## Tuning the volume per atom of SiGeO4 (P2_1) through the biaxial strain in the (001) plane

The task was to set the biaxial strain in the (001) plane so that SiGeO4 (P2_1) had a volume per atom of 15.18 Å³, within 0.03 Å³. Calculations with PBEsol in VASP 6.6.1 answered it. We could run the calculations at -0.75, 0, +0.75 and +1.5 % and at no other settings.

First we tried 0 %. That gave 14.77 Å³. So far the result was too low. It is known that stretching a crystal usually gives it more volume. That pointed to +1.5 % as the next setting. The run gave 15.20 Å³. That fell within the tolerance. No further run was needed. An interpolation between the runs placed exactly 15.18 Å³ at about +1.430 %.